Determining the strain along [010] under uniaxial stress needed for a given mean nearest-neighbour distance of TiO2 (Pbca)

In this example we ask at which strain along [010] under uniaxial stress the mean nearest-neighbour distance of TiO2 (Pbca) reaches 1.919 Å, within 0.001 Å. We answer the question with calculations using rigid-ion Morse in LAMMPS 22 Jul 2025. In the present case, a calculation can be run at -3, -1.5, 0, +1.5 and +3 % only.

We begin at 0 % and obtain 1.916 Å.

The value so far is too low. We know that stretching a crystal usually moves its atoms apart, so the next setting to try is +1.5 %. It gives 1.920 Å.

This lies within the tolerance, and we stop the search at this point.

An interpolation between the runs suggests that the value of exactly 1.919 Å corresponds to roughly +1.13 %.